Goal: find the biaxial strain in the (0001) plane that gives MnCdO2 (R-3m) a volume per atom of 12.798 Å³, to within 0.030 Å³. Each run is a SevenNet-l3i5 calculation in SevenNet. Calculations exist for -2.4, -1.2, 0, +1.2 and +2.4 % and for no other settings.

A first calculation at 0 % returns 12.510 Å³.

Because stretching a crystal usually gives it more volume, a result that is too low calls for a move toward +2.4 %. That run gives 12.819 Å³. This lies within the tolerance of the target. The search took two runs.